Using PBEsol in VASP 6.6.1, we compute the net spin moment per atom of 12 films that contain selenium one by one until a candidate reaches 0.53 μB within 0.08 μB. Earlier calculations provide the mean nearest-neighbour distance of each candidate, listed in the following table.

```
candidate          crystal structure                     film  mean nearest-neighbour distance (Å)
Ti3BSe2(100)                       –   10 Å, B at the surface                                2.279
Cr3Te2Se(11-20)                P-6m2                    5.7 Å                                2.621
Mo3Si3Se2O10(100)                  –  10 Å, Se at the surface                                1.874
CrCuSe2(11-20)                   R3m                    5.5 Å                                2.365
MnNi2Se3(001)                      –   8 Å, Ni at the surface                                2.393
VCrSe2(10-10)                  P-3m1                    6.3 Å                                2.452
Cr2SeO3(100)                       –   9 Å, Se at the surface                                1.920
Fe2TeSe(100)                    Pmmn                    7.8 Å                                2.382
ScMn2Se3(001)                      –   8 Å, Mn at the surface                                2.610
NaGdSeS(11-20)                   R3m                    8.1 Å                                2.698
MnSe(001)                          –   8 Å, Mn at the surface                                2.600
Ce2SeO2(0001)                      –  12 Å, Se at the surface                                2.505
```

We select candidates using earlier results for films that contain selenium, in which a larger mean nearest-neighbour distance mostly accompanies a larger net spin moment per atom.

1. NaGdSeS(11-20) comes first, with a calculated net spin moment per atom of 1.75 μB.
2. The value exceeds the target. We therefore choose Ti3BSe2(100), whose mean nearest-neighbour distance is smaller at 2.279 Å, and obtain 0.08 μB.
3. A straight line through the last two results puts the target at a mean nearest-neighbour distance of about 2.392 Å. Of the remaining candidates, MnNi2Se3(001) comes closest (2.393 Å) and gives 0.61 μB.

This crystal is therefore the one we look for, and the search ends.